**Finding the strain along [001] under uniaxial stress that gives LiMnPO4 (Pnma) a desired volume per atom**

We ask at which strain along [001] under uniaxial stress the volume per atom of LiMnPO4 (Pnma) reaches 11.063 Å³, within 0.020 Å³, and answer this with PET-OMat-S calculations in UPET 0.3.1. Runs are available at -3, -1.5, 0, +1.5 and +3 % and at no other settings.

A first run at 0 % returns 11.154 Å³.
The value so far is too high. Since stretching a crystal usually gives it more volume, the next run moved to −3 %, which gave 10.975 Å³.
The linear estimate based on the last two runs is about −1.5 %. Running at −1.5 %, the nearest setting on offer, gives 11.065 Å³.
This is within the tolerance of the target value, so the search ends here after three runs.

The table below lists all of the runs described above, in the order in which they were carried out.

```
strain (%)  volume per atom (Å³)
0                         11.154
−3                        10.975
−1.5                      11.065
```